**Finding the biaxial strain in the (10-10) plane that gives Ba4PdO6 (R-3c) a desired mean nearest-neighbour distance**

The question addressed here is at which biaxial strain in the (10-10) plane the mean nearest-neighbour distance of Ba4PdO6 (R-3c) reaches 2.3198 Å, within 0.0002 Å, and it is answered by r2SCAN calculations in VASP 6.6.1. Calculations are available only at 0, +0.8, +1.6 and +2.4 %, so the answer can be given only in terms of these settings.

Starting at 0 %, the first run returns 2.3091 Å. The present value is too low. Given that stretching a crystal usually moves its atoms apart, the appropriate step is towards +0.8 %, and the run at that setting returned 2.3145 Å. A linear estimate from the two latest runs gives about +1.59 % for the target, and the nearest available setting, +1.6 %, produces 2.3198 Å. This lies within the tolerance of the target, and the search therefore ends here.